## Looking through crystals of space group P2_1/c for the right effective hole mass

The question was which of these 11 crystals of space group P2_1/c reaches an effective hole mass of 0.36 mₑ, give or take 0.04 mₑ. I worked through them one by one with PBEsol in Quantum ESPRESSO 7.5.

From earlier calculations, the band gap of each candidate is already known:

```
candidate  band gap (eV)
BaSnO2             1.406
YScGa2O6           2.297
NaBO2              4.252
NbAlO4             1.686
PbPTe3             0.398
CaSc2ZrO6          3.247
Ca2ZrSnS6          0.693
MgSc2ZrO6          3.792
RuSbS              0.932
BaZrAl2O6          3.969
RbTlBr4            0.937
```

I chose with one rule in mind: for crystals of space group P2_1/c, earlier results show the band gap and the effective hole mass mostly rise together, so a larger band gap points to a larger effective hole mass.

1. The first crystal I calculated was NbAlO4, which gave 1.59 mₑ.
2. Too high. Next I took Ca2ZrSnS6, whose band gap is smaller (0.693 eV), and got 0.55 mₑ.
3. A straight line through the last two results puts the target at a band gap of about 0.512 eV. Of the crystals left, PbPTe3 comes nearest (0.398 eV), and it gave 0.35 mₑ.

That makes this the crystal I was after, matching 0.36 mₑ closely enough.